Question: which of 12 crystals that contain lithium reaches a shear modulus of 43.9 GPa, to within 2.0 GPa? Candidates are run one after another with MACE-MPA-0 in MACE. From earlier calculations, the candidates have the following values of formation energy:

```
candidate,structure,formation energy (eV/atom)
Li4ZrTiO6,C2,-2.790
BaLiPdH3,P6_3/mmc,-0.469
Li4MgP2,R-3m,-0.563
Na3LiAl4O8,C2,-2.742
Li6SeC,P-6m2,-0.261
NaLiB2O4,C2,-2.375
NaLi3Cu4O4,Imm2,-1.198
Li6PbO5,I4mm,-1.746
Li4GaIn2As,R-3m,-0.322
LiTi2BiO6,P4/mmm,-2.486
LiZnGa2,P2/m,-0.160
Li6FeCl8,Fm-3m,-1.688
```

Among crystals that contain lithium, a higher formation energy has mostly gone with a lower shear modulus in earlier results, and the search uses that as a guide.

Starting with LiZnGa2, we get 12.7 GPa. The result is below the target, so the next candidate should have a lower formation energy. NaLi3Cu4O4, with −1.198 eV/atom, comes out at 27.8 GPa. A linear estimate from the last two results points to a formation energy of about −2.305 eV/atom. The closest remaining candidate is NaLiB2O4, at −2.375 eV/atom, and it gives 83.8 GPa. Drawing a straight line through the last two points, the target should sit near a formation energy of −1.536 eV/atom. Li6FeCl8 is nearest among those left, with −1.688 eV/atom, and comes out at 17.5 GPa. A straight line through the last two results puts the target at a formation energy of about −1.962 eV/atom. Of the crystals left, Li6PbO5 comes nearest (−1.746 eV/atom) and gives 43.1 GPa. So this is the crystal we were looking for.